For SiGe4Sn3 (P-43m), the biaxial strain in the (001) plane is varied until the calculated mean nearest-neighbour distance equals 2.5238 Å within 0.0010 Å. All runs use GFN1-xTB in tblite 0.8.0. Calculations are available only at the following settings: -0.8, 0, +0.8 and +1.6 %.

The first run, at +1.6 %, gives 2.5271 Å. With the result too high, the next setting is chosen on the side indicated by physics: stretching a crystal usually moves its atoms apart. The run at 0 % returns 2.5163 Å. From a straight line through the previous two points, the target should be reached at roughly +1.11 %. The next run, at +0.8 %, gives 2.5217 Å. The target of 2.5238 Å lies between the results for the neighbouring settings +0.8 % and +1.6 %, but neither result is within the tolerance. The closest is +0.8 %, with 2.5217 Å. A straight line between the two results reaches the target at about +1.11 %.